## Hf2TiWO8 (Pm): finding the biaxial strain in the (001) plane that gives the wanted mean nearest-neighbour distance

The mean nearest-neighbour distance of Hf2TiWO8 (Pm) should come to 1.9904 Å (tolerance 0.0005 Å). The biaxial strain in the (001) plane is varied, and each setting is calculated with PBEsol in VASP 6.6.1. The available settings are -2.4, -1.6, -0.8 and 0 %, and no others can be run.

Beginning with −2.4 %, the value comes out at 1.9842 Å. So far the value is too low. Known from physics: stretching a crystal usually moves its atoms apart. Next run uses −1.6 % and gives 1.9870 Å.

Straight-line estimate: −0.63 %. The run at −0.8 %, nearest to it, yields 1.9901 Å. Close enough to 1.9904 Å. Stopped after three runs.

Below are the runs, in the order they were done.

\begin{tabular}{lr}
\hline
strain (\%) & mean nearest-neighbour distance (Å) \\
\hline
-2.4 & 1.9842 \\
-1.6 & 1.9870 \\
-0.8 & 1.9901 \\
\hline
\end{tabular}